Using GPAW with PBE+D3(BJ), I went through 9 crystals that contain zinc one at a time to find one with an elastic constant C44 of 74.17 GPa, within 2.00 GPa.

Here is the volume per atom for each candidate, taken from earlier calculations.

| candidate | structure | volume per atom (Å³) |
|---|---|---|
| ZnSiN2 | R3m | 10.53 |
| ZnO | zinc blende | 12.05 |
| NaZn3 | Cu3Au type | 16.80 |
| ZnSe | wurtzite | 22.57 |
| ZnSe | zinc blende | 22.55 |
| ZnSe2 | Pa-3 | 20.39 |
| ZnCl2 | P4_2/nmc | 23.85 |
| ZnTe | zinc blende | 28.00 |
| ZnSe | P4/nmm | 21.50 |

The choice leans on earlier results for crystals that contain zinc, where a larger volume per atom has mostly meant a lower elastic constant C44.

Candidate 1 is ZnTe, with an elastic constant C44 of 31.72 GPa. Too low. Going to a smaller volume per atom, I picked ZnSe2 (20.39 Å³), which gives 39.62 GPa. The result is below the target, so the next candidate should have a smaller volume per atom. ZnSiN2 has 10.53 Å³ and comes out at 75.08 GPa. That matches the target of 74.17 GPa, and the search is done after three runs.